Search over the biaxial strain in the (001) plane for a target c-axis lattice thermal conductivity at 300 K in Be2C (antifluorite)

We determine the biaxial strain in the (001) plane at which the c-axis lattice thermal conductivity at 300 K of Be2C (antifluorite) reaches 151 W/(m K) within 4 W/(m K), using PBEsol calculations in GPAW. Calculations are available only at the following settings: -3, -1.5, +1.5 and +3 %.

Starting at +1.5 %, the calculation returns 91 W/(m K). Too low. To determine the trend, a second run is made at -3 %, yielding 151 W/(m K). Result: -3 %, giving 151 W/(m K) (target 151 W/(m K)). Total: two runs.